Which of 11 crystals of three elements has a volume per atom of 19.105 Å³, within 0.700 Å³? To find out, the volume per atom is calculated with PET-OMAD-S in UPET for one candidate at a time.

The following table gives the mean atomic mass, known already, for all candidates.

```json
[
  {"candidate": "SiGe5Pb4 (Imm2)", "mean atomic mass (u)": 122.0},
  {"candidate": "GeSb2Te4 (R-3m)", "mean atomic mass (u)": 118.1},
  {"candidate": "Si3Ge5Pb2 (Imm2)", "mean atomic mass (u)": 86.2},
  {"candidate": "AlW2N3 (P3m1)", "mean atomic mass (u)": 72.8},
  {"candidate": "V6GeSn (P-6m2)", "mean atomic mass (u)": 62.1},
  {"candidate": "YAlAg2 (Heusler)", "mean atomic mass (u)": 82.9},
  {"candidate": "Y3InAg2 (P-3m1)", "mean atomic mass (u)": 99.5},
  {"candidate": "Si5CN8 (F-43m)", "mean atomic mass (u)": 18.9},
  {"candidate": "AgAuSn (I4/mmm)", "mean atomic mass (u)": 141.2},
  {"candidate": "CsLaS2 (R-3m)", "mean atomic mass (u)": 84.0},
  {"candidate": "LuYO3 (P6_3/mmc)", "mean atomic mass (u)": 62.4}
]
```

Earlier results for crystals of three elements show that those with a higher mean atomic mass mostly have a larger volume per atom. This trend guides the choice of candidates. We begin with Si3Ge5Pb2, which gives 24.778 Å³. Being too high, the value points to a lower mean atomic mass. Accordingly, V6GeSn (62.1 u) is calculated next, giving 14.063 Å³. Fitting a straight line to the last two results gives about 73.4 u as the mean atomic mass for the target. With 72.8 u, AlW2N3 is the nearest candidate left, and it comes out at 11.210 Å³. The result for AlW2N3 moved away from the target, against the rule of thumb, so the mean atomic mass is evidently not all that counts. The search therefore continues. Being too low, the value points to a higher mean atomic mass. Accordingly, CsLaS2 (84.0 u) is calculated next, giving 31.428 Å³. According to a straight line through the two most recent results, the target corresponds to a mean atomic mass of about 77.2 u. Of the crystals not yet calculated, YAlAg2, with 82.9 u, lies nearest, and it gives 19.118 Å³. That matches the target of 19.105 Å³ within the tolerance, so this is the crystal that was looked for.